Finding the pressure at which AlBN2 (Pmmn) reaches a target lattice parameter c

This search varies the pressure for AlBN2 (Pmmn) until its lattice parameter c comes within 0.0004 Å of 5.0588 Å. Each run uses rev-vdW-DF2 in VASP 6.6.1. Runs are possible only at 0, 2, 4 and 6 GPa.

At 6 GPa, the first result is 5.0608 Å.

The first run uses the setting at one end of the range and gives a value that is too high. Only settings on one side remain, so 4 GPa comes next. It gives 5.0587 Å.

That is within the tolerance. The search ends after two runs.